Using VASP 6.6.1 with PBEsol, we search for the strain along [110] under uniaxial stress at which the transverse strain of Nb3Pt (Pm-3n) equals 0.3 % within 0.1 %. Calculations are possible at -2, -1, +1 and +2 %, but not at any setting in between.

A first run at -2 % yields 0.7 %.
Our value is too high. It is known that a crystal that is stretched in one direction usually shrinks across it, so the search continues with -1 %. This gives 0.3 %.
As this falls within the tolerance, we stop the search, having made two runs in total.